The goal is a volume per atom of 15.39 Å³, within 0.70 Å³, among 12 crystals with the cubic perovskite structure. The candidates are calculated one by one with optB88-vdW in CP2K. Each candidate's mean atomic mass is known in advance, as shown in the following table.

| candidate | mean atomic mass (u) |
|---|---|
| SrTiO3 | 36.70 |
| SrNbO3 | 45.70 |
| CsGeCl3 | 62.38 |
| CsCdF3 | 60.46 |
| BaZrO3 | 55.31 |
| SrHfO3 | 62.82 |
| BaTiO3 | 46.64 |
| MgSnO3 | 38.20 |
| SrSnO3 | 50.87 |
| HfPbO3 | 86.74 |
| SrZrO3 | 45.37 |
| CsSnI3 | 126.46 |

The choice is guided by a pattern seen in earlier results for crystals with the cubic perovskite structure: a higher mean atomic mass mostly comes with a larger volume per atom.

A first calculation for CsCdF3 gives a volume per atom of 18.58 Å³. That is too high, so a crystal with a lower mean atomic mass is next: BaZrO3, whose mean atomic mass is 55.31 u. It gives 15.22 Å³. This crystal meets the tolerance, and the search closes after two runs.